### Screening bismuth-doped crystals that contain sulfur for a specified change in volume per atom

Sought: one of 9 bismuth-doped crystals that contain sulfur with a change in volume per atom of 4.561 %, within 0.200 %. Candidates are calculated one at a time with r2SCAN+D3(BJ) in VASP 6.6.1. Values of the distance to the site's neighbours, taken from earlier calculations, are listed for all candidates.

| candidate | crystal structure | defect | mean distance to neighbours (Å) |
|---|---|---|---|
| GaS | P6_3/mmc | Bi-doped, cell of 32 atoms | 2.7203 |
| ReWMo2S8 | Pmm2 | Bi-doped, cell of 24 atoms | 2.6285 |
| W4TeSe4S3 | P3m1 | Bi-doped, cell of 36 atoms | 2.8754 |
| Mo2TeS3 | P3m1 | Bi-doped, cell of 24 atoms | 2.8865 |
| HfTiSe2S2 | P3m1 | Bi-doped, cell of 24 atoms | 3.0774 |
| ZrHfS4 | P2/m | Bi-doped, cell of 24 atoms | 2.7553 |
| WMo3Se2S6 | Cm | Bi-doped, cell of 24 atoms | 2.6544 |
| PtSnSe3S | P3m1 | Bi-doped, cell of 24 atoms | 2.9441 |
| W2Te2SeS | P3m1 | Bi-doped, cell of 24 atoms | 2.8551 |

The choice is guided by earlier results for bismuth-doped crystals that contain sulfur: a larger distance to the site's neighbours usually comes with a smaller change in volume per atom.

For Bi-doped ZrHfS4, the first candidate, the change in volume per atom is 1.143 %.

The value falls short of the target, so the next candidate has a smaller distance to the site's neighbours. Bi-doped ReWMo2S8, at 2.6285 Å, gives 4.507 %.

The result is within the tolerance. This crystal is the one sought, found after two runs.